The biaxial strain in the (001) plane at which the mean nearest-neighbour distance of Ga2In4As3P3 (Cm) reaches 2.494 Å, within 0.003 Å, was determined from LDA calculations performed with VASP. The search is limited to the values -3, -1.5, 0, +1.5 and +3 %, at which calculations can be performed.

At 0 %, a value of 2.466 Å was obtained.
The value obtained so far was too low. Since stretching a crystal usually moves its atoms apart, the search moved to +3 %, which gave 2.492 Å.
This is within the tolerance, and the search was therefore ended.